Target: an effective hole mass of 0.83 mₑ, within 0.01 mₑ. Candidates: 8 crystals of space group P3m1. Method: PBE+D4 in CP2K, one candidate per run. From earlier calculations, the candidates have the following band gaps:

\begin{tabular}{lr}
\hline
candidate & band gap (eV) \\
\hline
ZnCd5Se3S3 & 0.64 \\
AlGaTeSe & 0.51 \\
Al2InSb2As & 0.32 \\
Zn3HgSe2S2 & 0.73 \\
AlBN2 & 4.31 \\
Al2SbAs & 0.34 \\
Al4TeSe2S & 0.64 \\
Cu2AuI3 & 0.45 \\
\hline
\end{tabular}

Earlier results for crystals of space group P3m1 show that a larger band gap mostly goes with a larger effective hole mass. This guides the choice. First calculated is Zn3HgSe2S2: 0.25 mₑ. A larger band gap should raise the result, so AlBN2 (4.31 eV) follows and gives 0.82 mₑ. That matches the target of 0.83 mₑ, so this is the crystal sought. The search ends after two runs.